# Picking one of the crystals that contain potassium by its minimum direct gap

Question: which of these 14 crystals that contain potassium reaches a minimum direct gap of 0.8 eV, within 0.2 eV? We answer it with PBE+D4 in CP2K, one candidate per run. We did not relax the structures with the same method. The relaxation was done before, with PBEsol.

Each candidate has a known mean atomic mass. You find it in the following table.

| candidate | structure | mean atomic mass (u) |
|---|---|---|
| KF | rock salt | 29.05 |
| K2NaGaCl6 | Fm-3m | 38.36 |
| KLiSe2 | P6_3/mmc | 51.00 |
| KLaC2O6 | Cm | 29.80 |
| KIO3 | R3m | 42.80 |
| KC | I4_1/acd | 25.55 |
| K5AuAs2 | P6_3/mmc | 67.79 |
| KAlF4 | Cmmm | 23.68 |
| KLuMgH6 | P3m1 | 27.16 |
| K2GaAgCl6 | Fm-3m | 46.85 |
| KLuZnH6 | P3m1 | 31.72 |
| KNaH2O2 | Pm | 16.02 |
| K2GaInCl6 | Fm-3m | 47.54 |
| KCaLuH6 | P-6m2 | 28.91 |

Earlier results for crystals that contain potassium show a pattern. Those with a higher mean atomic mass mostly have a smaller minimum direct gap. This guides our choice. For K2GaInCl6, the first candidate, the minimum direct gap is 1.6 eV. The result is too high. Next comes a crystal with a higher mean atomic mass. We take KLiSe2 (51.00 u) and get 0.9 eV. This value is close enough to 0.8 eV. We have found our crystal.